We looked for the pressure that brings the volume per atom of SiO2 (I4/mmm) to 16.5 Å³ (tolerance 0.1 Å³), calculating with rigid-ion Morse in LAMMPS. The settings open to us are limited to 0, 3, 6, 9 and 12 GPa.

Starting at 0 GPa, we obtain 17.7 Å³. At this stage the value is too high. Given that pressure lowers the volume per atom, the next setting is 3 GPa, at 17.2 Å³.

Drawing a straight line through the last two results suggests about 7.2 GPa. The nearest setting we can use is 6 GPa, giving 16.8 Å³. Linearly, the target should lie near 8.3 GPa. The closest setting available is 9 GPa, and it gives 16.5 Å³. That is within the tolerance of the target, so the search stops here.